Setting the volume per atom of Au8SO3 (P-42m) by varying the biaxial strain in the (001) plane

For Au8SO3 (P-42m), the biaxial strain in the (001) plane giving a volume per atom of 19.53 Å³ (within 0.01 Å³) is determined by a series of PET-OMat-S runs in UPET 0.3.1. Calculations are available for -1.6, -0.8, 0, +0.8 and +1.6 % only.

Starting at 0 %, a value of 19.56 Å³ is obtained. So far the value is too high. −1.6 % is tried next, since stretching a crystal usually gives it more volume. It gives 19.49 Å³. A straight line through the last two runs reaches the target at about −0.69 %. The nearest available setting, −0.8 %, gives 19.53 Å³. This is within the tolerance, and the search is ended.